The question now is at which strain along [0001] under uniaxial stress the transverse strain of HfMn6Sn6 (P6/mmm) reaches 0.283 %, to within 0.030 %. I answer it with PBEsol calculations in VASP. Keep in mind that the only settings I am able to compute are -1.5, -0.75, +0.75 and +1.5 %.

Starting at +1.5 %, I find -0.245 %.

I have a value that is too low. Because a crystal that is stretched in one direction usually shrinks across it, the next setting to try is -0.75 %, and it yields 0.139 %.

A straight line through the last two runs reaches the target at about -1.59 %. The nearest setting available is -1.5 %, which gives 0.285 %.

This is near enough to 0.283 %, and the search is finished.

For reference, here are all of these runs in the order I carried them out.

| strain (%) | transverse strain (%) |
|---|---|
| 1.5 | -0.245 |
| -0.75 | 0.139 |
| -1.5 | 0.285 |